The task is to find the pressure at which LuF3 (P-3m1) has a maximum zone-centre phonon frequency without LO shift of 471.71 cm⁻¹, to within 4.00 cm⁻¹. The calculations use PBEsol in VASP 6.6.1. We can only run the calculation at the following settings: 0, 4, 8 and 12 GPa.

The starting run at 8 GPa comes out at 502.87 cm⁻¹. Since the result is too high and one run gives no direction, we add a run at 12 GPa. It gives 532.19 cm⁻¹. From the last two runs, a straight line suggests 3.7 GPa. We take the nearest available setting, 4 GPa, and obtain 472.46 cm⁻¹. This is close enough to 471.71 cm⁻¹, so the search is complete after three runs.